The aim is to find, among 11 crystals of two elements, a crystal whose maximum atomic spin moment is 1.60 μB within 0.08 μB. Each candidate is calculated in turn with BEEF-vdW in VASP 6.6.1. All crystal structures had previously been relaxed using PBEsol. The density of states near the Fermi level of each candidate is known from earlier calculations. The values are listed below.

| candidate | structure | DOS within 0.2 eV of the Fermi level (states/eV per atom) |
|---|---|---|
| Co5Cu3 | R-3m | 1.078 |
| Co3Pd2 | P-3m1 | 0.998 |
| Fe2O3 | R-3c | 0.750 |
| MnAu5 | Cmmm | 0.375 |
| Mn8Cr | I4/mmm | 1.731 |
| InNi3 | P6_3/mmc | 1.081 |
| FeIr7 | Fm-3m | 0.984 |
| FeCu7 | Fm-3m | 0.848 |
| Co3Pt2 | P-3m1 | 0.934 |
| CoNi | WC type | 1.029 |
| FeAu7 | Fm-3m | 0.908 |

Among crystals of two elements, a higher density of states near the Fermi level mostly goes with a smaller maximum atomic spin moment. This is known from earlier results. We use it to choose the next candidate.

The first candidate is FeIr7, with a maximum atomic spin moment of 2.94 μB.

The value lies above the target. The next choice is InNi3, with a higher density of states near the Fermi level of 1.081 states/eV per atom. It gives 0.17 μB.

A linear estimate from the last two results places the target near a density of states near the Fermi level of 1.031 states/eV per atom. The closest remaining candidate is CoNi, at 1.029 states/eV per atom, which gives 1.66 μB.

This value is within the tolerance. The search ends with this crystal, after three runs.